Question: which of these 12 films that contain carbon reaches an electron affinity of 2.848 eV, within 0.100 eV? We answer it with PBEsol in Quantum ESPRESSO, one candidate per run. Earlier calculations give the band gap of each candidate. The table lists them.

| candidate | crystal structure | film | band gap (eV) |
|---|---|---|---|
| ZnSiCS(11-20) | R3m | 6.6 Å | 1.121 |
| VGaC2(11-20) | P6_3mc | 8.2 Å | 0.388 |
| HfTiC2(10-10) | R-3m | 3.6 Å | 0.419 |
| Li2CN2(100) | I4/mmm | 5.5 Å | 3.430 |
| KNaPtC2(11-20) | – | 10 Å, Na at the surface | 0.278 |
| Si3Ge2C(100) | I-4m2 | 3.7 Å, H-capped | 0.965 |
| Li4PC2N3(110) | Amm2 | 6.0 Å | 3.042 |
| Si2GeSnC2(11-20) | P3m1 | 7.0 Å | 0.000 |
| CsRb3CuIrC4(11-20) | P3m1 | 10.9 Å | 0.660 |
| Si3SnC4(11-20) | P3m1 | 8.0 Å | 0.291 |
| VAlC2(11-20) | P6_3mc | 4.9 Å | 0.413 |
| Si6Ge3C(010) | Cm | 7.5 Å | 0.158 |

Earlier results for films that contain carbon show a pattern. Those with a larger band gap mostly have a smaller electron affinity. This guides our choice.

For VAlC2(11-20), the first candidate, the electron affinity is 4.141 eV. The result is too high. Next comes a crystal with a larger band gap. We take ZnSiCS(11-20) (1.121 eV) and get 3.903 eV. Too high. We move to a larger band gap and choose Li4PC2N3(110), whose band gap is 3.042 eV. The result is 1.704 eV. We made three runs toward the target of 2.848 eV. None of them found the wanted crystal. By the search rule and these results, its band gap should be between 1.121 eV and 3.042 eV. There is no untried candidate in this range. The closest was ZnSiCS(11-20), with 3.903 eV.